## Effect of biaxial strain in the (001) plane on the volume per atom of Ti2N (I4_1/amd)

Target: a volume per atom of 12.26 Å³ for Ti2N (I4_1/amd), within 0.04 Å³. Setting varied: biaxial strain in the (001) plane. Method: HSE06 in the unnamed plane-wave code. Values are available at -1, 0, +1 and +2 %. Other settings have no entries.

At 0 %, the first run gives 12.37 Å³.

The last value was too high. It is known that stretching a crystal usually gives it more volume. The next run therefore uses −1 %, and the result is 12.19 Å³. The results for −1 % and 0 % lie on either side of 12.26 Å³. No setting lies between them. Neither result is within the tolerance. The best one is −1 %, which gives 12.19 Å³. A straight line gives about −0.6 % for the target.